At what thickness of a film with (11-20) faces does the minimum direct gap of TaGaC2 (R3m) reach 2.128 eV, to within 0.005 eV? In this example we answer that question with PBE0@PBE calculations in GPAW. The crystal structures used here had already been relaxed with PBE, which is a different method. You cannot pick any setting you like, though. A run can be carried out at 3.4, 5.2, 6.9 and 8.6 Å only.

A first run at 3.4 Å returns 2.325 eV.
Our first run sat at one end of the range of settings, and the value it gave was too high. The only way forward is towards the other end, so we try 6.9 Å next and obtain 2.138 eV.
We moved in the right direction, but not by enough. The next run is further on, at 8.6 Å, and gives 2.126 eV.
This is within the tolerance, so the search ends here.